We want a crystal with an effective electron mass of 0.39 mₑ, to within 0.01 mₑ, from a list of 14 crystals of two elements. The calculations, with TASK in GPAW, go one candidate at a time. The atomic positions and cell shapes come from an earlier relaxation with PBEsol, a different method from the one used for the values themselves.

Earlier calculations already provide the band gap of each candidate, as listed below.

<table>
<tr><th>candidate</th><th>structure</th><th>band gap (eV)</th></tr>
<tr><td>ZnS</td><td>zinc blende</td><td>3.9</td></tr>
<tr><td>Si5Sn</td><td>P3m1</td><td>0.5</td></tr>
<tr><td>BN</td><td>wurtzite</td><td>6.3</td></tr>
<tr><td>BeTe</td><td>zinc blende</td><td>3.0</td></tr>
<tr><td>CsF</td><td>rock salt</td><td>8.0</td></tr>
<tr><td>GaN</td><td>wurtzite</td><td>3.1</td></tr>
<tr><td>BP</td><td>zinc blende</td><td>1.5</td></tr>
<tr><td>Li3Sb</td><td>P6_3/mmc</td><td>1.5</td></tr>
<tr><td>AlN</td><td>wurtzite</td><td>5.8</td></tr>
<tr><td>Ga2O3</td><td>C2/m</td><td>3.9</td></tr>
<tr><td>SrS</td><td>rock salt</td><td>3.9</td></tr>
<tr><td>BeO</td><td>wurtzite</td><td>9.9</td></tr>
<tr><td>InN</td><td>wurtzite</td><td>0.5</td></tr>
<tr><td>AlAs</td><td>zinc blende</td><td>2.5</td></tr>
</table>

Previous results for crystals of two elements point to a pattern. Those with a larger band gap tend to have a larger effective electron mass, and this pattern steers the search.

1. The calculation for ZnS, the first candidate, gives 0.24 mₑ.
2. The last result lies below the target, which calls for a larger band gap. The candidate BN, at 6.3 eV, yields 0.39 mₑ.

This is close enough to the target of 0.39 mₑ, so this crystal is the one the search was looking for, found after two runs.